This record addresses the following question: which of 12 crystals that contain aluminium has a volume per atom of 30.91 Å³, within 0.70 Å³? The volume per atom is calculated for one candidate at a time with PBE in SIESTA 5.4.2. For every candidate, the mean atomic mass is available in advance, as shown here.

| candidate | mean atomic mass (u) |
|---|---|
| Al4CuRu (I422) | 45.4 |
| AlIn2Sb2P (I-4m2) | 88.5 |
| AlGaIn2As4 (Cm) | 78.3 |
| AlGa2In3Sb6 (P3m1) | 103.5 |
| Al3Ni (Cmmm) | 34.9 |
| NbAl3 (I4/mmm) | 43.5 |
| Al2SbAs (Pmm2) | 62.7 |
| Sc2AlInN4 (R3m) | 36.0 |
| Al3CuIr (P3m1) | 67.3 |
| Ga3AlAs4 (Pmm2) | 67.0 |
| Nb2AlCoS2 (Pm) | 56.0 |
| Al2In3Sb3N2 (Imm2) | 79.2 |

For crystals that contain aluminium, earlier results indicate that mean atomic mass and volume per atom mostly rise together. Candidates with a higher mean atomic mass are therefore expected to have a larger volume per atom.

Calculated first, Al2SbAs has a volume per atom of 27.11 Å³. Since the result is below target, AlGaIn2As4 is chosen for its higher mean atomic mass of 78.3 u. It gives 26.73 Å³. Against the guiding tendency, the value for AlGaIn2As4 is further from the target. The search continues, taking this into account, since the mean atomic mass is not decisive on its own. Since the result is below target, AlIn2Sb2P is chosen for its higher mean atomic mass of 88.5 u. It gives 31.21 Å³. As the result falls within the tolerance, this crystal is the one the search was for.